**Ti5S8 (C2/m): finding the biaxial strain in the (001) plane for a given density**

Task: determine the biaxial strain in the (001) plane for which the density of Ti5S8 (C2/m) equals 3.604 g/cm³ to within 0.010 g/cm³, using PBEsol calculations in GPAW 26.7.0. The runs are restricted to -1.2, 0, +1.2 and +2.4 %, and no other settings are available.

Starting at 0 %, the calculation gives 3.663 g/cm³. The value so far is too high. Since stretching a crystal usually lowers its density, the next setting to try is +1.2 %, which gives 3.599 g/cm³. That is close enough to the target, so we stop here.